Calculations with SCAN in VASP tell us at which strain along [110] under uniaxial stress the mean nearest-neighbour distance of GaInSb2 (P-4m2) equals 2.707 Å within 0.001 Å. The available runs use -2, -1, 0, +1 and +2 %, and nothing lies in between.

At 0 %, the first calculation yields 2.709 Å.

The current result is too high. Since stretching a crystal usually moves its atoms apart, the next run moves to −2 %, which gives 2.703 Å.

Drawing a straight line through the last two results, we expect the target at about −0.7 %. The closest setting we can use is −1 %, which yields 2.706 Å.

That is close enough to the target of 2.707 Å, and the search ends here.

The table below lists every run described above, in the order in which we make them.

\begin{tabular}{lr}
\hline
strain (\%) & mean nearest-neighbour distance (Å) \\
\hline
0 & 2.709 \\
-2 & 2.703 \\
-1 & 2.706 \\
\hline
\end{tabular}